### Picking out one of the crystals of two elements by its mean nearest-neighbour distance

The goal is a mean nearest-neighbour distance of 1.748 Å, with a tolerance of 0.040 Å, among 12 crystals of two elements. We work through them one by one with SevenNet-0 calculations in SevenNet 0.13.0. What we already know for every candidate is the mean atomic mass, listed here.

```
candidate,mean atomic mass (u)
In3Au (P6_3/mmc),135.36
WS3 (ReO3 type),70.00
CuPd (CsCl type),84.98
AlH3 (Pnnm),7.50
Si3C (R3m),24.07
LaF3 (Pnma),48.98
Si3N4 (P6_3/m),20.04
NiAg (CsCl type),83.28
Co9Cu5 (Amm2),60.58
Li3N (P6/mmm),8.71
YPt3 (Cu3Au type),168.54
TeO2 (rutile),53.20
```

For crystals of two elements, the mean atomic mass and the mean nearest-neighbour distance have mostly risen together in earlier results: a higher mean atomic mass, a larger mean nearest-neighbour distance. That tells us where to look next. First we calculate Si3C. The result is 2.004 Å. The result is above the target, so we pick a crystal with a lower mean atomic mass, namely AlH3 at 7.50 u, and get 1.717 Å. This is close enough to the target of 1.748 Å, so the search can stop with this crystal.